# The shear modulus of crystals of space group P3m1 that contain carbon and the search for a target value

In this section I try to find which of 12 crystals of space group P3m1 that contain carbon has a shear modulus of 20.0 GPa to within 5.0 GPa, calculating the shear modulus of one candidate after another with MACE-MPA-0 in MACE 0.3.16. Earlier calculations provide the formation energy of all the candidates, and these values are collected in the following table.

| candidate | formation energy (eV/atom) |
|---|---|
| TaNb2CN2 | -0.765 |
| Si4Ge2SnC3 | 0.050 |
| Hf2TiC2N | -1.270 |
| Si7GeC8 | -0.183 |
| TiTa4NbC2N4 | -0.825 |
| Ta4SnPbC4 | 0.149 |
| HfNb2SiC2 | -0.602 |
| SiPbC2 | 0.791 |
| Si4GeC5 | -0.132 |
| TaSi5C6 | -0.164 |
| Hf2NbSiC4 | -0.095 |
| Ta3Cr3C4 | -0.288 |

For crystals of space group P3m1 that contain carbon, earlier results indicate that a higher formation energy usually goes together with a lower shear modulus. This helped in deciding which candidate to try.

Starting with Hf2TiC2N, the shear modulus comes out as 184.9 GPa.

This is too high, so the next candidate should have a higher formation energy: Ta4SnPbC4, with a formation energy of 0.149 eV/atom, which gives 23.0 GPa.

This is close enough to the target of 20.0 GPa, so this crystal is the one that was sought, found after two runs.